Using VASP with PBEsol, a series of runs is made to locate the biaxial strain in the (001) plane at which the in-plane stress of BaAl4 (I4/mmm) matches −1.62 GPa to within 0.10 GPa. The available runs are restricted to -1.5, -0.75, +0.75 and +1.5 %.

Starting at −0.75 % yields −0.75 GPa.

It is known that more stretching needs more tensile stress. With the present value too high, the search therefore moves to −1.5 %, which returns −1.55 GPa.

This falls within tolerance, so the search is complete after two runs.